The exercise asked which of 10 crystals that contain aluminium had a density of 9.003 g/cm³, within 0.200 g/cm³. The density was calculated with PBE in VASP, one candidate at a time.

The table below listed the candidates with their mean atomic mass, which was known before the search began.

```
candidate          mean atomic mass (u)
CrAl3N4 (P4/mmm)                   23.6
AlAs2 (Fmmm)                       58.9
Al2InAs3 (P3m1)                    65.6
Al4FeCo3 (Im-3m)                   42.6
Al3H (Cu3Au type)                  20.5
AlGa3Sb2 (P3m1)                    79.9
Ta2AlN2 (Cmmm)                     83.4
AlAs4 (I4/mmm)                     65.3
AlW3 (P4/mmm)                     144.6
Al2As5 (C2/m)                      61.2
```

Earlier data on crystals that contain aluminium showed a higher mean atomic mass mostly paired with a higher density. The next candidate was chosen with this in mind. The first candidate was Al2As5, whose density came out as 4.184 g/cm³. The last value fell short of the target, so Ta2AlN2, with its higher mean atomic mass of 83.4 u, was calculated next, giving 8.938 g/cm³. The result was within the tolerance of the target, which identified this crystal as the one sought.